We search 13 crystals that contain strontium for a band gap of 2.635 eV, allowing a deviation of 0.200 eV. The calculations, one candidate at a time, use PBE in the unnamed plane-wave code. From earlier calculations we know the formation energy of each candidate, and these values are collected in the table that follows.

```
candidate,formation energy (eV/atom)
SrCa3LiGaAs4 (Cm),-1.01
SrSnO3 (I4/mcm),-2.19
Sr2ZrTiO6 (I4/m),-3.20
SrHfFe2O6 (P4/mmm),-1.92
BaSrZrSnO6 (F-43m),-2.73
Cs2Sr2I3Cl3 (P-4m2),-2.01
Sr3Li4PbN4 (I-42m),-0.34
SrS (rock salt),-2.17
BaSr3Si8 (R32),-0.37
Sr2NbSnO6 (P4/mmm),-2.46
SrGe2PbO6 (P4/mmm),-1.72
SrCaSn2O6 (I-42m),-2.17
SrTi2PbO6 (P4mm),-2.71
```

We can guide the search with a trend seen in earlier results for crystals that contain strontium: where the formation energy is higher, the band gap is mostly smaller. Our first choice is SrSnO3. Its band gap is 1.583 eV. Because the value is below the target, we look for a lower formation energy and take SrTi2PbO6 (-2.71 eV/atom). Its result is 1.834 eV. The result lies below the target. Following the rule of thumb, we pick a crystal whose formation energy is lower, namely Sr2ZrTiO6 (-3.20 eV/atom), and obtain 2.637 eV. That makes this crystal the one sought, and no further candidates need to be checked.